Matching a wanted formation energy within crystals that contain aluminium

Search over 15 crystals that contain aluminium for a formation energy of -2.801 eV/atom, within 0.100 eV/atom. One PBE calculation per candidate, run in CP2K 2026.2.

From earlier calculations, the volume per atom of each candidate is known:

| candidate | structure | volume per atom (Å³) |
|---|---|---|
| LaAlO3 | R-3c | 11.2 |
| AlGaInSb3 | Cm | 32.5 |
| TaAl | P4/mmm | 16.7 |
| Al2Ge2O7 | C2/c | 11.9 |
| Ti3Al | P6_3/mmc | 16.7 |
| AlInSbP | P3m1 | 28.4 |
| CaAl8InCo2 | Cmmm | 18.3 |
| Al3In4As4P3 | R3m | 25.7 |
| Al3BiAs2 | P3m1 | 26.7 |
| Al3Sb2P | I-4m2 | 26.8 |
| Al2NiRu | Heusler | 12.8 |
| TiAlO3 | R3c | 9.7 |
| TaAl10Co | R-3 | 15.5 |
| Al3Ni | C2/m | 14.2 |
| Al2CuPt | P4mm | 14.6 |

In earlier results for crystals that contain aluminium, volume per atom and formation energy mostly rise together: a larger volume per atom goes with a higher formation energy. The next candidate is chosen on that basis. First candidate: Al3In4As4P3, formation energy -0.365 eV/atom. The result is too high. Moving to a smaller volume per atom, TiAlO3 at 9.7 Å³ gives -2.814 eV/atom. This crystal meets the target within the tolerance. The search stops here.